# Formation energy across crystals that contain aluminium

There are 14 crystals that contain aluminium to choose from. We want one whose formation energy is -0.489 eV/atom, to within 0.020 eV/atom. The formation energy is calculated for each candidate in turn, with VASP at the PBE level.

We already have volumes per atom for all candidates from earlier calculations. They are listed below.

| candidate | structure | volume per atom (Å³) |
|---|---|---|
| AlGa3Au2P6 | Cm | 21.0 |
| Al3CoNiRu | P3m1 | 12.4 |
| YAl4Ni | Cmcm | 17.3 |
| TmAl2Ni3 | P6/mmm | 14.8 |
| AlIn3SbAs3 | Pmm2 | 29.7 |
| AlInSbAs | Pmn2_1 | 29.4 |
| AlGa2InSe6 | R3 | 23.1 |
| Er6Al7Ni16 | Fm-3m | 14.7 |
| Al2GaIn3Sb4As2 | Cm | 30.9 |
| Al7Ni2Cu3Ru2 | P4mm | 13.1 |
| NbAlB4 | Pmmm | 8.9 |
| LuScAl2O6 | I-42m | 9.8 |
| AlIn4As5 | R3m | 28.3 |
| AlH3Se3 | P2_12_12_1 | 17.3 |

Among crystals that contain aluminium, a larger volume per atom mostly goes with a higher formation energy. This comes from earlier results. It helps us pick the next candidate.

First up is Al2GaIn3Sb4As2, with a formation energy of -0.171 eV/atom.

The result is above the target. The next candidate should have a smaller volume per atom. We take AlIn4As5, whose volume per atom is 28.3 Å³, and get -0.269 eV/atom.

From a linear estimate, the target sits at a volume per atom of about 22.5 Å³. AlGa2InSe6 (23.1 Å³) is the closest candidate left. We get -0.501 eV/atom.

The result is close enough to the target. So this crystal is the one we wanted.